Matching a set maximum zone-centre phonon frequency without LO shift within crystals of space group P3m1

The target is a maximum zone-centre phonon frequency without LO shift of 251.32 cm⁻¹, with a tolerance of 20.00 cm⁻¹, among 13 crystals of space group P3m1. Each candidate is calculated in turn with PET-OMAD-S in UPET. Below, each candidate is shown with its mean atomic mass, which is available in advance.

| candidate | mean atomic mass (u) |
|---|---|
| Zn3Te2Se | 88.4 |
| ZnBeCd4Te4Se2 | 99.4 |
| Mg2BeAsP | 32.7 |
| ZrHf2C2N | 81.0 |
| TaVN | 82.0 |
| ZnCd2TeS2 | 80.3 |
| ZnHgSeS | 94.3 |
| AlBPN | 20.7 |
| Ga2InBiSb2 | 117.8 |
| AlSbAsP | 63.7 |
| InCuAu2 | 143.1 |
| Al3GaIn4N8 | 45.1 |
| GaBSbN3 | 40.7 |

Earlier results for crystals of space group P3m1 show that those with a higher mean atomic mass mostly have a lower maximum zone-centre phonon frequency without LO shift. This guides the choice of candidates.

For GaBSbN3, the first candidate, the result is 957.02 cm⁻¹. With the result too high, Ga2InBiSb2 follows, having a higher mean atomic mass of 117.8 u. It gives 202.45 cm⁻¹. A straight line through the last two results puts the target at a mean atomic mass of about 112.8 u. Of the remaining candidates, ZnBeCd4Te4Se2 comes nearest (99.4 u), and it gives 529.29 cm⁻¹. The search closes here with no crystal found, after three runs. Expected range for mean atomic mass, from the results and the search rule: 99.4 u to 117.8 u. No candidate that is still untried lies within it. Closest result: 202.45 cm⁻¹, for Ga2InBiSb2.